Search over biaxial strain in its plane for a set film height in WMo2TeSeS4 (single layer)

For WMo2TeSeS4 (single layer), the biaxial strain in its plane is varied until the film height comes within 0.008 Å of 3.745 Å. All runs use PBEsol in VASP. The choice of setting is limited to -3, -1.5, 0, +1.5 and +3 %.

The first run, at 0 %, gives 3.700 Å. The result is too low. With only one point, the direction is unknown. A second run at +1.5 % gives 3.660 Å.

By a straight line through the last two results, the target lies at about −1.7 %. −1.5 % is the nearest setting that can be used. It gives 3.740 Å. The search ends here, after three runs. The result is within the tolerance.